**Worked solution: a target Debye temperature among crystals of space group P3m1**

Question: which of these 11 crystals of space group P3m1 reaches a Debye temperature of 335.5 K, within 10.0 K? I answer it by calculating candidates one by one with PBE in VASP. Below is the mean atomic mass of every candidate, known before the search.

```
candidate  mean atomic mass (u)
YAlO3                        33
Al3SbAs2                     59
YGaO3                        41
Al3PN2                       23
Hg4TeSeS2                   134
Cd4TeSeS2                    90
ZnCd2Se3                     88
Zn4TeSeS2                    67
Al3As2P                      44
ZrWSi                       101
MgCd2SeS2                    65
```

Among crystals of space group P3m1, a higher mean atomic mass has mostly gone with a lower Debye temperature in earlier results, and this guides my choice. First I calculate YGaO3: 398.7 K. Too high. I move to a higher mean atomic mass and choose Al3SbAs2 (59 u), which gives 340.5 K. This crystal is the answer, and I need no further candidates.